The task is to find which of 8 crystals of space group R-3m has a maximum zone-centre phonon frequency without LO shift of 234.6 cm⁻¹, within 8.0 cm⁻¹. Single-candidate runs with PET-OMat-S in UPET 0.3.1 are used.

The candidates and their volume per atom, taken from earlier calculations:

```
candidate   volume per atom (Å³)
Mn2SeS                      17.5
Zr3HfN4                     12.0
In2Pd3                      17.9
CoPtSi2Ge2                  15.7
LiScTe2                     26.2
CoNiMo2Si2                  14.7
Al3Co                       14.4
CuAuTe2                     22.5
```

Among crystals of space group R-3m, a larger volume per atom mostly goes with a lower maximum zone-centre phonon frequency without LO shift, according to earlier results. The choice of the next candidate follows this trend.

The first candidate is CoNiMo2Si2. Its maximum zone-centre phonon frequency without LO shift comes out as 288.8 cm⁻¹. This is too high, so a crystal with a larger volume per atom is next: Mn2SeS, with a volume per atom of 17.5 Å³. It gives 234.0 cm⁻¹. With a deviation from 234.6 cm⁻¹ inside the tolerance, this crystal is the one sought.